**Tuning the minimum direct gap of RbClO4 (F-43m) through the biaxial strain in the (001) plane**

We vary the biaxial strain in the (001) plane for RbClO4 (F-43m). The goal is a minimum direct gap of 5.149 eV, within 0.005 eV. The calculations use PBE in ABINIT. Only a fixed set of settings is available. These are -1.2, 0, +1.2 and +2.4 %.

The first run is at 0 %. It gives 5.187 eV. Too high so far. A single run cannot show the direction. We therefore try -1.2 %, which gives 5.207 eV. A linear estimate from the last two runs points to about +2.3 %. We take the nearest setting, +2.4 %. The result is 5.111 eV. By a straight line through the last two points, the target lies at about +1.0 %. We run at +1.2 %, the nearest setting. This gives 5.148 eV. This result matches 5.149 eV within the tolerance. So the search is complete.